This brief looks for the pressure at which Nd2NiO4 (I4/mmm) has a volume per atom of 12.705 Å³, to within 0.040 Å³. The calculations use SevenNet-l3i5 and are run with SevenNet 0.13.0. For reference, the available settings are 0, 3, 6 and 9 GPa, and no others.

A first run is made at 0 GPa. The result is 13.194 Å³. So far the result is too high, and pressure lowers the volume per atom. The search therefore continues with 3 GPa, and the value becomes 12.938 Å³. From the last two runs, a linear estimate gives roughly 5.7 GPa. The next run is at 6 GPa, the nearest available setting, with a result of 12.695 Å³. This lies within the tolerance, so the search ends after three runs.